**Finding the thickness of a film with (11-20) faces that gives AlGa3As2P2 (R3m) a chosen ionisation energy**

This section searches for the thickness of a film with (11-20) faces that gives AlGa3As2P2 (R3m) an ionisation energy of 5.291 eV, within 0.010 eV, using PBEsol in Quantum ESPRESSO. Calculations are available only at the following settings: 3.9, 5.9, 7.9 and 9.8 Å.

The search begins with a run at 3.9 Å, which gives 5.518 eV.

With the first result too high and the first setting already at the edge of the range, there is only one direction left to search. Running 5.9 Å next gives 5.294 eV. This meets the target within the tolerance, and the search is complete after two runs.